### Screening of crystals of space group P2/m by Fermi velocity

We search 12 crystals of space group P2/m for a Fermi velocity of 3.9 ×10⁵ m/s, within 0.2 ×10⁵ m/s, calculating one candidate at a time with r2SCAN in VASP. The volume per atom of each candidate, known from earlier calculations, is listed below.

\begin{tabular}{lr}
\hline
candidate & volume per atom (Å³) \\
\hline
TaWMo2 & 16.25 \\
TaW2Mo & 16.19 \\
MnNiPdPt & 13.97 \\
CoNiPdPt & 13.28 \\
TaNbW2 & 16.80 \\
HfTiMo2 & 17.00 \\
FeNiPdPt & 13.52 \\
NbW2Mo & 16.30 \\
Nb2WMo & 16.72 \\
RuW3 & 15.45 \\
AlWMo2 & 15.52 \\
CrNiPdPt & 13.93 \\
\hline
\end{tabular}

Among crystals of space group P2/m, a larger volume per atom has mostly gone with a higher Fermi velocity in earlier results, and the search uses this as a guide.

For the first candidate, Nb2WMo, the Fermi velocity comes out as 6.4 ×10⁵ m/s.

The value is too high, so we turn to MnNiPdPt, whose volume per atom is smaller at 13.97 Å³. Its result is 4.9 ×10⁵ m/s.

Above the target, the search moves to a smaller volume per atom and takes CoNiPdPt (13.28 Å³). This gives 3.7 ×10⁵ m/s.

The crystal matches the target value 3.9 ×10⁵ m/s within the tolerance, which ends the search.